Which biaxial strain in the (0001) plane gives BN (P6_3/mmc) the wanted density

For BN (P6_3/mmc), the biaxial strain in the (0001) plane is changed until the density comes to 2.319 g/cm³, within 0.010 g/cm³. Method: rVV10. Program: Quantum ESPRESSO 7.5. Runs are available only at -2.4, -1.2, 0, +1.2 and +2.4 %.

Starting at -2.4 % gives 2.375 g/cm³. The value is too high, and stretching a crystal usually lowers its density. So 0 % comes next. It gives 2.253 g/cm³. A linear estimate from the last two runs puts the target at about -1.3 %. The next run is at -1.2 %, the nearest setting. Result: 2.313 g/cm³. This is within the tolerance. The search ends.